A crystal with the target Debye temperature among crystals that contain silicon

Among 10 crystals that contain silicon, I searched for one with a Debye temperature of 606 K, to within 20 K, calculating candidates one by one with MACE-MPA-0 in MACE.

The candidates and their mean atomic masses, which are already known:

```
candidate           structure  mean atomic mass (u)
VSiGe                    Fdd2                  50.6
La4Mn3RuSi4              Pmm2                  77.8
NiRu2SiGe2               P3m1                  72.4
NiPdPt2Si2              P-4m2                 101.9
ZrHf2NiSi4                 Pm                  77.4
HfTaNbSi6                  P2                  69.0
Co7Si4                  P-6m2                  47.7
HgSiSbN                  P3m1                  91.1
RuMoSiC                  P3m1                  59.3
CaSiO3       cubic perovskite                  23.2
```

For crystals that contain silicon, earlier results suggest that the Debye temperature is mostly lower when the mean atomic mass is higher. I pick the next candidate with this in mind. The first candidate is HgSiSbN, and its Debye temperature comes out as 156 K. The result is too low. Next is VSiGe, whose mean atomic mass is lower at 50.6 u, and it gives 593 K. The result is close enough to 606 K, which makes this the crystal I was after.